**Search for a given longitudinal speed of sound in crystals that contain niobium**

Target: a longitudinal speed of sound of 6.65 km/s, within 0.07 km/s, among 9 crystals that contain niobium. Candidates are computed in turn with PET-OMat-S in UPET.

Each candidate's volume per atom, taken from earlier calculations:

| candidate | structure | volume per atom (Å³) |
|---|---|---|
| NbCoSi | P-62m | 13.57 |
| ZrTiNbN3 | I4mm | 11.06 |
| TiNbCo2 | P4/mmm | 13.61 |
| NbW3Si7Ge | Cm | 14.17 |
| Ta3NbC4 | P4/mmm | 11.28 |
| NbW2MoSi8 | Cmmm | 13.92 |
| ZrNbSiGe | Pmm2 | 17.74 |
| TiNbRuN3 | P3m1 | 10.24 |
| Ta3NbSi2 | Fmm2 | 16.29 |

Among crystals that contain niobium, those whose volume per atom is larger have mostly shown a lower longitudinal speed of sound in earlier results. The search uses this as a guide.

Starting with NbW2MoSi8, the calculated longitudinal speed of sound is 7.19 km/s. This is too high. The next candidate should have a larger volume per atom. Ta3NbSi2, at 16.29 Å³, gives 5.50 km/s. A straight line through the two latest results reaches the target at a volume per atom of about 14.68 Å³. Next is NbW3Si7Ge, the closest left at 14.17 Å³, giving 6.63 km/s. This is the crystal that was wanted, and the search ends.